Which of the crystals of space group R3m reaches the wanted maximum zone-centre phonon frequency without LO shift

The aim here is to find which of 10 crystals of space group R3m has a maximum zone-centre phonon frequency without LO shift of 380.5 cm⁻¹ within 8.0 cm⁻¹, calculating the maximum zone-centre phonon frequency without LO shift with optPBE-vdW in VASP for one candidate at a time. Earlier calculations give the volume per atom of every candidate, and these values are collected in the following table.

| candidate | volume per atom (Å³) |
|---|---|
| ZnAlSeN | 16.2 |
| Sc2TeSe2 | 26.7 |
| Ga2TeSe2 | 25.0 |
| TaS2 | 20.4 |
| ZnAlPSe | 22.3 |
| SnSe2 | 26.0 |
| ZnAlSbSe | 27.4 |
| NbSe2 | 23.2 |
| NbTe2 | 28.2 |
| MoSe2 | 21.7 |

Since earlier results for crystals of space group R3m mostly pair a larger volume per atom with a lower maximum zone-centre phonon frequency without LO shift, candidates were chosen with this in mind.

For SnSe2, the first candidate, the calculated maximum zone-centre phonon frequency without LO shift is 185.5 cm⁻¹.

The value is too low, which points to a crystal with a smaller volume per atom, and TaS2, whose volume per atom is 20.4 Å³, yields 385.6 cm⁻¹.

The value is close enough to 380.5 cm⁻¹ to identify this crystal as the one sought, after two runs.